### Adjusting biaxial strain in the (0001) plane to reach a target band gap for Si3GeO8 (P321)

I want the biaxial strain in the (0001) plane that brings the band gap of Si3GeO8 (P321) to 4.546 eV, within 0.005 eV, and I find it through PBEsol calculations in GPAW. In this workflow I am limited to the settings -2, -1, 0, +1 and +2 %.

My first run is at 0 % and gives 4.502 eV.

The value is below the target. With a single run I cannot tell which direction raises it, so I try −1 % next and get 4.526 eV.

A straight line through the last two runs reaches the target at about −1.8 %. The nearest available setting is −2 %, which gives 4.548 eV.

This result is close enough to the target of 4.546 eV, and I end the search after three runs.